**A target degree of spin polarisation near the Fermi level among crystals that contain yttrium**

Among 14 crystals that contain yttrium, we search for one with a degree of spin polarisation near the Fermi level of 79.77 % within 2.00 %, calculating each candidate separately with PBE in VASP. Earlier calculations give the following values of mean nearest-neighbour distance for the candidates.

\begin{tabular}{lr}
\hline
candidate & mean nearest-neighbour distance (Å) \\
\hline
Y2AlFeO6 (Fm-3m) & 2.01 \\
YHfFe2Co2 (Imm2) & 2.60 \\
CsYV2O6 (P4/mmm) & 2.09 \\
TbY2ClO4 (P4/mmm) & 2.36 \\
YFeAsS (P4/nmm) & 2.53 \\
YCo5 (P6/mmm) & 2.50 \\
YCoO3 (cubic perovskite) & 2.02 \\
YMnBi2 (I4/mmm) & 3.04 \\
GdYAl4 (F-43m) & 2.95 \\
YScV2O6 (P-3m1) & 2.02 \\
YTiAl2O6 (P4/mmm) & 1.99 \\
LaYTi2O6 (Pm) & 2.06 \\
LaYMnO4 (I4mm) & 2.08 \\
YZrFe2Co2 (Imm2) & 2.61 \\
\hline
\end{tabular}

The next candidate was chosen using a trend from earlier results for crystals that contain yttrium: a larger mean nearest-neighbour distance mostly goes with a lower degree of spin polarisation near the Fermi level. Starting with YFeAsS, the calculated degree of spin polarisation near the Fermi level is 52.30 %. The result is below the target, so we choose a crystal with a smaller mean nearest-neighbour distance, namely CsYV2O6 (2.09 Å). It gives 85.91 %. Since the value is too high, the next candidate is TbY2ClO4, with a larger mean nearest-neighbour distance of 2.36 Å. Its result is 94.82 %. Contrary to the rule of thumb, the result for TbY2ClO4 is further from the target. This means the mean nearest-neighbour distance is not all that counts, and another candidate is needed. Since the value is too high, the next candidate is YCo5, with a larger mean nearest-neighbour distance of 2.50 Å. Its result is 79.36 %. The search stopped here, since this crystal gives the required value within the tolerance.